The task is to find the biaxial strain in the (100) plane giving LuGe2 (Cmmm) a volume per atom of 19.5 Å³, to within 0.1 Å³. Runs are done with r2SCAN in the unnamed code. The available settings are limited to -2, -1, 0, +1 and +2 %.

The first result, at 0 %, is 20.0 Å³.

It is known that stretching a crystal usually gives it more volume. With the value too high, the next setting is -2 %, and it gives 19.5 Å³. The result meets the target of 19.5 Å³ within tolerance, and the search is complete.